Among 12 crystals that contain carbon, we are looking for a minimum direct gap of 3.258 eV, within 0.100 eV, calculating one candidate after another with revPBE in SIESTA 5.4.2. For the geometry, we relied on structures relaxed earlier with PBE. For guidance we have the mean atomic mass of all candidates, as follows:

```
candidate    structure  mean atomic mass (u)
MgHgC2O6           R-3                 34.49
SiC        zinc blende                 20.05
SiC               P3m1                 20.05
Si7GeC8           P3m1                 22.83
Si7SnC8           P3m1                 25.71
CdHgC2O6           R-3                 43.30
ZnHgC2O6           R-3                 38.60
Si7GeC8            R3m                 22.83
SnC               P3m1                 65.36
Ge2CO6            C222                 28.14
Si2CO6            C222                 18.24
Sn2CO6            C222                 38.38
```

Among crystals that contain carbon, a higher mean atomic mass has mostly gone with a smaller minimum direct gap in earlier results, so that is our guide here.

Our first calculation, for SiC (zinc blende), gives 4.583 eV. The value is too high, so we went for MgHgC2O6, which has a higher mean atomic mass of 34.49 u. It gives 3.147 eV. The value is too low, so we went for Ge2CO6, which has a lower mean atomic mass of 28.14 u. It gives 3.183 eV. That matches the target of 3.258 eV, so this crystal is our answer and the search is done.